**Finding the biaxial strain in the (010) plane that gives SrTiO3 (Amm2) a chosen minimum direct gap**

For SrTiO3 (Amm2), we look for the biaxial strain in the (010) plane that gives a minimum direct gap of 2.542 eV within 0.007 eV. The minimum direct gap is calculated with PBE, using FLEUR MaX-R8.1. Only the following settings can be used in a run: -2, -1, 0, +1 and +2 %.

We start at 0 %. The result is 2.521 eV. This is too low. One run does not show which direction to go, so a second run is made at +2 %. It gives 2.628 eV.

The results at 0 % and +2 % enclose the target. A run at +1 %, between them, gives 2.545 eV. This is within the tolerance, so the search ends.

For reference, the runs described so far are given below in the order of calculation.

| strain (%) | minimum direct gap (eV) |
|---|---|
| 0 | 2.521 |
| 2 | 2.628 |
| 1 | 2.545 |